**Adjustment of thickness of a film with (11-20) faces to reach the required minimum direct gap of BN (wurtzite)**

The task is to determine the thickness of a film with (11-20) faces that brings the minimum direct gap of BN (wurtzite) to 4.3 eV within 0.1 eV. All runs use revPBE in GPAW. Structural relaxation was done separately, with PBE, prior to these calculations. Calculations can be carried out for 3.8, 5.1, 6.4 and 7.7 Å only, and at no other setting.

Run 1 at 5.1 Å: 4.0 eV. Since the result falls short of the target and a single point gives no direction, a probe at 3.8 Å follows. It returns 2.8 eV.

The result moved away from the target, so the search reverses to 6.4 Å, which gives 4.1 eV. Correct direction, insufficient step. Next: 7.7 Å. Result: 4.3 eV. This is within tolerance of the target, and the search ends.